**Minimum direct gap of GaP (zinc blende) as a function of thickness of a film with (110) faces**

The question addressed here is at which thickness of a film with (110) faces the minimum direct gap of GaP (zinc blende) comes to 1.857 eV within 0.020 eV. Calculations with PBE in Quantum ESPRESSO provide the answer. Calculations are available only at the settings 3.9, 7.8, 11.7 and 15.6 Å.

The opening run is made at 11.7 Å and gives 1.754 eV.

The result lies below the target. Since one run alone does not indicate the direction, a second run follows at 7.8 Å, giving 1.862 eV. This is within the tolerance, and the search ends after two runs.